To find the strain along [010] under uniaxial stress that brings the volume per atom of HfTi3Si4 (Pmmm) to 15.078 Å³ (within 0.010 Å³), I ran a series of PET-OMAD-S calculations with UPET 0.3.1. The choice is limited to -1, 0, +1 and +2 %, so any answer has to be one of those.

At +1 % the result is 14.999 Å³. The value so far is too low. Since stretching a crystal usually gives it more volume, the next setting to try is +2 %, and that gives 15.079 Å³. That is within the tolerance, so the search stops here.